Finding the strain along [100] under uniaxial stress at which MoSi2 (I4/mmm) reaches a target volume per atom

We want a volume per atom of 13.205 Å³ for MoSi2 (I4/mmm), within 0.009 Å³. The setting to change is the strain along [100] under uniaxial stress. All runs are LDA calculations in SIESTA. The available settings are 0, +0.75, +1.5 and +2.25 %. Runs at any other setting are not possible.

We begin with 0 % and obtain 13.142 Å³. From physics we know that stretching a crystal usually gives it more volume. The current value is too low, so we move to +1.5 %. The result is 13.261 Å³. A straight line through the last two runs reaches the target at about +0.79 %. The nearest available setting is +0.75 %. It gives 13.201 Å³. That is within the tolerance, so the search stops here.